Sought is the one among 11 crystals that contain tungsten whose formation energy equals -1.0281 eV/atom within 0.0200 eV/atom. Each candidate is calculated in turn with PBE+D3(BJ) using VASP.

From earlier calculations, the volume per atom of every candidate is already known, as listed below.

```
candidate,volume per atom (Å³)
W2Sn2SeS7 (Cm),20.7
WAsBr (P3m1),19.4
TaWMoS6 (Cm),17.6
WMoTeS3 (Imm2),19.2
WMo3Te2Se3S3 (Pm),20.0
W2MoTeS5 (Cm),18.6
W4Te3S5 (P3m1),19.7
Zr2W2Se5S3 (P3m1),21.0
TaW2MoS8 (P-6m2),17.7
ReW2MoS8 (Cm),17.3
NbW2MoS8 (Pmm2),17.6
```

Earlier results for crystals that contain tungsten show that those with a larger volume per atom mostly also have a higher formation energy. This guides the choice of candidates.

1. Starting with WMo3Te2Se3S3, the calculation gives -0.6455 eV/atom.
2. The next candidate, W2MoTeS5, has a smaller volume per atom (18.6 Å³), as the last result was too high. It gives -0.8041 eV/atom.
3. Too high. Moving to a smaller volume per atom, the next choice is TaWMoS6 (17.6 Å³), which yields -1.0389 eV/atom.

That is close enough to -1.0281 eV/atom, so the search stops after three runs.